Using MS2 in VASP 6.6.1, we calculate the effective electron mass of 13 crystals that contain indium one by one until a value of 0.040 mₑ, within 0.010 mₑ, turns up. These calculations start from structures that had already been relaxed with r2SCAN. The table below lists the band gap for each candidate, taken from earlier calculations.

```
candidate   structure  band gap (eV)
La2AlInO6         R-3          4.554
In2O3            R-3c          1.361
InAsO4         P3_121          2.796
AlGaIn6N8          Cm          0.314
InNO4          P3_121          2.209
YScInN3          C2/m          1.172
InSbO4         P3_121          2.077
InPO4          P3_121          3.519
Ti2InAgO6       I-42m          1.130
In2BiSe4       P4/nnc          1.834
AlGa2In2P5         C2          1.774
AlGa2In2P5       C222          1.768
AlGa2In2P5        R3m          1.339
```

Among crystals that contain indium, a larger band gap has mostly gone with a larger effective electron mass in earlier results, and this guides which candidate we try.

First up is AlGa2In2P5 (C222), which gives 0.202 mₑ. The last value is too high. A smaller band gap points to Ti2InAgO6, at 1.130 eV, which gives 0.373 mₑ. Contrary to the rule of thumb, Ti2InAgO6 takes us further from the target. The band gap is clearly not the only factor, and we continue. Since the value is too high, the next choice is AlGaIn6N8, with a smaller band gap of 0.314 eV. The calculation returns 0.044 mₑ. The value is within the tolerance, so the search ends with this crystal after three runs.